## Finding the biaxial strain in the (0001) plane that gives MgI2O6 (P3) a wanted volume per atom

Question: at what biaxial strain in the (0001) plane is the volume per atom of MgI2O6 (P3) equal to 14.06 Å³, within 0.02 Å³? Method: PBE+D3(BJ) calculations with VASP. Only the settings -1.6, -0.8, 0, +0.8 and +1.6 % are available for runs.

The search begins at 0 %, which gives 14.14 Å³. The current value is too high. Since stretching a crystal usually gives it more volume, we choose -1.6 %, and the result is 13.98 Å³.

Draw a straight line through the last two results: it hits the target near -0.80 %. The nearest setting we can use is -0.8 %, and it gives 14.06 Å³. The result is within the tolerance, so no more runs are needed. The search took three runs.